Finding the biaxial strain in the (010) plane that gives MgGeN2 (P2_1/c) the wanted mean nearest-neighbour distance

We seek the biaxial strain in the (010) plane at which MgGeN2 (P2_1/c) attains a mean nearest-neighbour distance of 1.8988 Å to within 0.0010 Å, determining it through PET-OMAD-S calculations in UPET 0.3.1. Calculations are available only at -2, -1, 0, +1 and +2 %, so the answer has to be drawn from these settings.

The opening run is made at 0 % and returns 1.9076 Å. The result so far was too high, and since stretching a crystal usually moves its atoms apart, the next run used -2 %, which gave 1.8983 Å. As this result falls within the tolerance around the target of 1.8988 Å, the search stopped at this point.